### Search over biaxial strain in the (001) plane for the target mean nearest-neighbour distance of ZnCu2GeTe4 (I-42m)

The goal is the biaxial strain in the (001) plane that brings the mean nearest-neighbour distance of ZnCu2GeTe4 (I-42m) to 2.5499 Å, with a tolerance of 0.0008 Å. The runs use LDA in VASP 6.6.1. The search is limited to the settings 0, +0.8, +1.6 and +2.4 %.

A first run at +1.6 % returns 2.5446 Å. Because stretching a crystal usually moves its atoms apart, a result that is too low points to +2.4 % as the next setting. That run gives 2.5501 Å. This lies within the tolerance of the target, so the search ends here.